**Selecting among crystals of space group Im-3 by density**

There are 13 crystals of space group Im-3 to choose from. The aim is a density of 4.4 g/cm³, within 0.2 g/cm³. Candidates are calculated one after the other with PBE in Quantum ESPRESSO.

The mean atomic mass of all candidates is already available. It is listed below.

```
candidate    mean atomic mass (u)
IrSb3                       139.4
BaCu3Ru4O12                  46.2
CoP3                         38.0
NbAl12                       32.1
LaFe4P12                     43.2
Al12Mo                       32.3
SrCu3Ru4O12                  43.7
CaCu3Ru4O12                  41.3
LaFe4Sb12                   107.3
CoSb3                       106.1
WO3                          58.0
TaAl12                       38.8
LaFe4As12                    74.2
```

Earlier results for crystals of space group Im-3 show a pattern. Those with a higher mean atomic mass mostly have a higher density. This guides our choice among them. We start with LaFe4Sb12. The calculation gives 7.8 g/cm³. The value is too high. We therefore choose a crystal with a lower mean atomic mass. That crystal is BaCu3Ru4O12, with 46.2 u. It gives 7.2 g/cm³. This result is too high. A crystal with a lower mean atomic mass is tried next. That is NbAl12, with a mean atomic mass of 32.1 u. It gives 3.1 g/cm³. The last two results define a straight line. That line reaches the target at a mean atomic mass of about 36.6 u. Of the candidates left, CoP3 is nearest (38.0 u). It yields 4.4 g/cm³. The result lies within the tolerance. So this is the crystal sought.